**Screening crystals that contain zirconium by shortest interatomic distance**

We look for the crystal among 10 crystals that contain zirconium whose shortest interatomic distance is 2.102 Å, within 0.020 Å, and calculate the shortest interatomic distance of one candidate at a time with PBEsol in the unnamed code.

The following table gives the known mean atomic mass of all candidates.

| candidate | mean atomic mass (u) |
|---|---|
| ZrO2 (anatase) | 41 |
| BaZrO3 (cubic perovskite) | 55 |
| ZrO2 (fluorite) | 41 |
| Zr2Ni (I4/mcm) | 80 |
| BaZrO3 (I4/mcm) | 55 |
| ZrRuP (P-62m) | 74 |
| ZrTiO4 (P2_12_12) | 34 |
| Zr2PbC (P6_3/mmc) | 100 |
| ZrVF6 (Fm-3m) | 32 |
| ZrO2 (Pca2_1) | 41 |

The search draws on a trend among crystals that contain zirconium: in earlier results, those with a higher mean atomic mass mostly show a larger shortest interatomic distance. The first candidate is ZrTiO4, and its shortest interatomic distance is 1.884 Å. That is too low, so the next candidate has a higher mean atomic mass: BaZrO3 (cubic perovskite), at 55 u. It gives 2.090 Å. With this result, the search has found the crystal it looks for.